Target: a minimum direct gap of 3.571 eV for Ga3AlN4 (P-43m), within 0.030 eV. Setting varied: biaxial strain in the (110) plane. Method: TASK in GPAW. Structure relaxation was done with LDA prior to the calculations listed here. The data set covers 0, +1, +2 and +3 % and no other settings.

Run 1 is at 0 %. The result is 3.767 eV. The first run used a setting at one end of the range. Its result was too high. Only settings on one side are left. The next run uses +2 % and gives 3.365 eV. By a straight line through the last two points, the target lies at about +1.0 %. Nearest setting: +1 %. Result: 3.571 eV. This is close enough to 3.571 eV. The search is complete.